Which of 8 films with (11-20) faces that contain silver has a work function of 4.405 eV, within 0.040 eV? The work function is calculated with LDA in VASP 6.6.1, one candidate at a time. The mean nearest-neighbour distance of each candidate is known from earlier calculations, as listed below.

```
candidate        crystal structure                    film  mean nearest-neighbour distance (Å)
SrCuAgSi(11-20)                R3m                   8.4 Å                               2.5653
InAg2(11-20)                   R3m                   6.1 Å                               2.7301
AgAuSeS(11-20)                 R3m                   8.0 Å                               2.3766
CoAg(11-20)                WC type                   9.2 Å                               2.4172
Li3Ag2(11-20)                    –  8 Å, Ag at the surface                               2.5456
MgAg(11-20)                   R-3m                   8.9 Å                               2.7586
Ag2F(11-20)              CdI2 type                   4.3 Å                               2.3563
SrAgAs(11-20)             P6_3/mmc                   6.7 Å                               2.7117
```

For films with (11-20) faces that contain silver, a larger mean nearest-neighbour distance has mostly gone with a smaller work function in earlier results. The choice is guided by that. With AgAuSeS(11-20) as the starting point, the result is 5.960 eV. Too high. Turning to a larger mean nearest-neighbour distance, the next candidate is InAg2(11-20) (2.7301 Å), which gives 4.402 eV. That matches the target of 4.405 eV, so this is the crystal the search was looking for. Total: two runs.